Which of 14 crystals of four elements has a band gap of 1.84 eV, within 0.10 eV? We calculate the band gap for one candidate at a time, with PW91 in VASP. For each candidate, earlier calculations provide the mean nearest-neighbour distance. We list these values below.

| candidate | structure | mean nearest-neighbour distance (Å) |
|---|---|---|
| Li2TaNbO6 | R3 | 1.9489 |
| LaAgBiSb | P4/nmm | 3.0910 |
| BaHf2SnO6 | P4/mmm | 2.2485 |
| ScNbFe2Mo2 | Imm2 | 2.6372 |
| NbVBC | R3m | 2.1674 |
| TaNi6SiGe | P-6 | 2.4195 |
| YAlGa2N4 | Pm | 1.9597 |
| TiCd2SiO6 | Fm-3m | 1.9768 |
| Zn3TeSeS | P3m1 | 2.4505 |
| GaTlAsP | R3m | 2.5249 |
| Ti3Al2W3C4 | P-3m1 | 2.2346 |
| SrSn2PbO6 | Fm-3m | 2.2272 |
| YAl2InN4 | P-42m | 2.0118 |
| NiCuAgSn | F-43m | 2.7195 |

Among crystals of four elements, a larger mean nearest-neighbour distance mostly goes with a smaller band gap, as earlier results show. This guides our next pick.

TaNi6SiGe goes first. It gives 0.00 eV. The value falls short. We choose Li2TaNbO6, whose mean nearest-neighbour distance of 1.9489 Å is smaller. The calculation yields 3.37 eV. The last two results give a linear estimate: a mean nearest-neighbour distance of about 2.1626 Å. We take NbVBC, at 2.1674 Å, as the nearest remaining candidate. It gives 0.00 eV. The linear estimate gives a mean nearest-neighbour distance of about 2.0481 Å. Of the crystals left, YAl2InN4 lies nearest, at 2.0118 Å. We get 1.27 eV. Below the target. Next comes YAlGa2N4, with a smaller mean nearest-neighbour distance of 1.9597 Å. It gives 1.66 eV. The search ends here without a match. The results so far and the search rule place the wanted mean nearest-neighbour distance between 1.9489 Å and 1.9597 Å. No untried candidate falls in that range. The closest result is that of YAlGa2N4, with 1.66 eV.